Using PET-OMat-S in UPET, runs at several settings of the biaxial strain in the (001) plane are made until the strain normal to the plane of Ti2Pt2SiGe (P-4m2) lies within 0.2 % of -1.7 %. The available settings are limited to -1.6, -0.8, +0.8 and +1.6 %.

The first run, at -0.8 %, gives 1.0 %. Given that a crystal that is stretched in a plane usually gets thinner across it and that the present value is too high, the next run uses +1.6 %. Its result is -1.8 %. The target value -1.7 % is reached within the tolerance, which ends the search.